# Setting strain along [100] under uniaxial stress so that Ta2W2CN3 (Imm2) has the wanted volume per atom

Search over strain along [100] under uniaxial stress for Ta2W2CN3 (Imm2): the volume per atom should come to 10.39 Å³ within 0.01 Å³. Calculations: PBEsol, SIESTA 5.4.2. Calculations can be done at -1.2, 0, +1.2 and +2.4 % only.

At 0 % the calculation gives 10.46 Å³. Current value: too high. It is known that stretching a crystal usually gives it more volume. This points to -1.2 % as the next setting, and it gives 10.39 Å³. That lies close enough to the target of 10.39 Å³, and the search stops here after two runs.